From 15 crystals of three elements, a crystal with an elastic constant C11 of 508.7 GPa, within 10.0 GPa, is to be found. Candidates are calculated singly with MACE-MPA-0 in MACE 0.3.16.

Earlier calculations give the following values of volume per atom for the candidates.

```
candidate  structure  volume per atom (Å³)
Hf2VNi        P4/mmm                  17.0
AlFeMo          I4mm                  13.2
ZnAlPt6       P4/mmm                  15.1
Zn5HgTe6        P3m1                  31.0
DyYN2         P4/mmm                  14.8
Sr5TeSe4        I4/m                  32.5
Ru4SiGe        P-6m2                  13.7
TiCo6W        P4/mmm                  11.7
LiGdAl3         I4mm                  19.4
Si2GeSn        P-4m2                  24.5
CoW4P         P4/mcc                  13.7
AuAsO2          R-3m                  15.1
In3NiAg         P3m1                  20.6
TaBO4       I4_1/amd                   9.0
TiSnN2          R-3m                  12.9
```

Among crystals of three elements, a larger volume per atom has mostly been found together with a lower elastic constant C11 in earlier calculations, and the search is guided accordingly. First, TiCo6W is calculated. Its elastic constant C11 is 349.3 GPa. The result is too low. TaBO4, whose volume per atom is smaller at 9.0 Å³, follows and gives 503.0 GPa. This matches 508.7 GPa within the tolerance, so the search is concluded with this crystal.